# NaF (rock salt): Young's modulus controlled by share of F replaced by Br

The question is which share of F replaced by Br gives NaF (rock salt) a Young's modulus of 72 GPa, allowing 2 GPa. It is settled by vdW-DF-cx calculations in SIESTA. The data cover the settings 0, 25, 50, 75 and 100 % and no others.

The search begins at 100 %, with a result of 30 GPa. Too low a value at the very first setting, which lies at one end of the range, leaves settings on one side only. Of these, 50 % is tried next and gives 43 GPa. Moving further in the same direction, to 25 %, gives 48 GPa. The direction was right but the step too small. At 0 %, further on, the result is 72 GPa. That result meets the target of 72 GPa within the tolerance, so no further runs are needed.

All runs are collected in the following table, in the order carried out.

```
share replaced (%)	Young's modulus (GPa)
100	30
50	43
25	48
0	72
```